**Choosing the biaxial strain in the (100) plane for a set density in Mg3ZnO4 (Pmmm)**

At which biaxial strain in the (100) plane does the density of Mg3ZnO4 (Pmmm) reach 4.497 g/cm³, within 0.010 g/cm³? Calculations with rSCAN in VASP 6.6.1 answer this. Runs are possible only at -1, 0, +1 and +2 %.

The first run is at +2 % and gives 4.370 g/cm³. So far the value is too low. It is known that stretching a crystal usually lowers its density. This points to +1 % as the next setting. The result is 4.436 g/cm³. By a straight line through the last two results, the target lies at about +0.1 %. The nearest setting available is 0 %. There the result is 4.502 g/cm³. This is within the tolerance. The search ends.